The question here is which of 11 films with (010) faces has a surface energy of 0.52 J/m², within 0.01 J/m². The surface energy is calculated for one candidate at a time with Stillinger-Weber in LAMMPS 22 Jul 2025. The table below lists the mean nearest-neighbour distance of each candidate, taken from earlier calculations.

| candidate | crystal structure | film | mean nearest-neighbour distance (Å) |
|---|---|---|---|
| Zn5Te4Se(010) | Cm | 8.5 Å | 2.57 |
| Cd3Se2S(010) | Imm2 | 12.7 Å | 2.56 |
| Cd3Te2Se(010) | Imm2 | 20.6 Å | 2.69 |
| Zn3SeS2(010) | Imm2 | 11.6 Å | 2.37 |
| ZnCd2Se2S(010) | Cm | 8.4 Å | 2.46 |
| ZnCd3Se2S2(010) | Cm | 10.4 Å | 2.47 |
| ZnCdHgS3(010) | Cm | 8.1 Å | 2.41 |
| Zn2Cd3Se3S2(010) | Cm | 8.3 Å | 2.45 |
| Zn4TeSeS2(010) | Cm | 10.1 Å | 2.41 |
| ZnHg3Te2Se2(010) | Cm | 10.9 Å | 2.60 |
| Zn3TeSeS(010) | Cm | 8.2 Å | 2.43 |

As earlier results for films with (010) faces show, those with a larger mean nearest-neighbour distance tend to have a lower surface energy, which serves as a guide in choosing candidates.

With ZnCdHgS3(010) as the first candidate, the result is 0.90 J/m².

The result is too high, so the next candidate should have a larger mean nearest-neighbour distance: ZnHg3Te2Se2(010), at 2.60 Å, which gives 0.52 J/m².

The tolerance is satisfied, which identifies this crystal as the one the search was looking for.